Cu2ZnSnSe4 (I-42m): choosing the biaxial strain in the (001) plane to reach a target mean nearest-neighbour distance

Using MACE-MPA-0 in MACE, we look for the biaxial strain in the (001) plane at which the mean nearest-neighbour distance of Cu2ZnSnSe4 (I-42m) equals 2.493 Å to within 0.001 Å. For this question the available settings are 0, +1.5, +3 and +4.5 %. Intermediate values cannot be run.

We start at 0 % and obtain 2.465 Å. The result so far is too low, and stretching a crystal usually moves its atoms apart. On that basis the search continues with +1.5 %, which returns 2.474 Å. Following a straight line through the last two runs leads to roughly +4.7 %. The closest available setting, +4.5 %, yields 2.493 Å. This meets the target of 2.493 Å within the tolerance, so no further runs are needed.

Below, the same runs are set out in a single table, in the order in which they were carried out.

\begin{tabular}{lr}
\hline
strain (\%) & mean nearest-neighbour distance (Å) \\
\hline
0 & 2.465 \\
1.5 & 2.474 \\
4.5 & 2.493 \\
\hline
\end{tabular}